### A search over the biaxial strain in the (0001) plane for a target band gap in SiO2 (P3_121)

The question here is at which biaxial strain in the (0001) plane the band gap of SiO2 (P3_121) reaches 7.48 eV, within 0.01 eV. Calculations with HSE06 in VASP 6.6.1 answer it. The crystal structures themselves had been relaxed beforehand with a different method, PBE. Keep in mind that we can only run the calculations at -1.5, -0.75, 0, +0.75 and +1.5 %, so the answer has to be one of those settings.

Starting at -0.75 %, the value is 7.56 eV.

That lies above the target, and from one run there is no way to know the right direction. So I checked -1.5 %, and it gives 7.60 eV.

Drawing a straight line through the last two results puts the target at roughly +0.75 %. The closest setting I could use is +0.75 %, and it gives 7.48 eV.

Since this is within the tolerance, the search is finished, with three runs in total.